The task: find the biaxial strain in the (001) plane that gives CeRu2Si2 (I4/mmm) a density of 7.818 g/cm³, within 0.007 g/cm³. We calculate with r2SCAN in VASP 6.6.1. We can run the calculation only at -1.5, -1, -0.5 and 0 %.

We start at −1 %. The result is 7.915 g/cm³. Our current result is too high. Because stretching a crystal usually lowers its density, we choose 0 % next. That run gives 7.817 g/cm³. The result is within the tolerance, so no further run is needed. We interpolate between the runs. Exactly 7.818 g/cm³ comes at about −0.010 %.